Target: a minimum optical phonon frequency of 51.9 cm⁻¹ for Nb2AlCu (Pmmm), within 3.0 cm⁻¹. Variable: biaxial strain in the (001) plane. Method: PET-MAD-S 1.6 in UPET 0.3.1. The available settings are limited to -1, 0, +1 and +2 %.

Starting at 0 %, the calculation gives 70.2 cm⁻¹. The value is too high, and one run does not show the direction. A second run at -1 % gives 79.0 cm⁻¹. By a linear estimate the target lies at about +2.1 %. The next run is at the nearest available setting, +2 %: 28.4 cm⁻¹. From a straight line through the two latest results, the target is expected near +0.6 %. At +1 %, the nearest setting available, the result is 51.6 cm⁻¹. This meets the target of 51.9 cm⁻¹ within tolerance, so no further runs are needed.